We sought the strain along [111] under uniaxial stress at which the mean nearest-neighbour distance of Sc3SnB (Pm-3m) reaches 2.4949 Å, within 0.0008 Å, using PBEsol calculations in VASP. Runs are available at -2, -1, 0, +1 and +2 % and at no other settings.

Starting at 0 %, we obtain 2.4928 Å. Because stretching a crystal usually moves its atoms apart, a result that is too low points towards +2 %. The calculation at that setting gives 2.4974 Å.

A straight line through the last two runs reaches the target at about +0.9 %. The nearest available setting is +1 %, which gives 2.4949 Å. As this falls within the tolerance, the search stops, having taken three runs in total.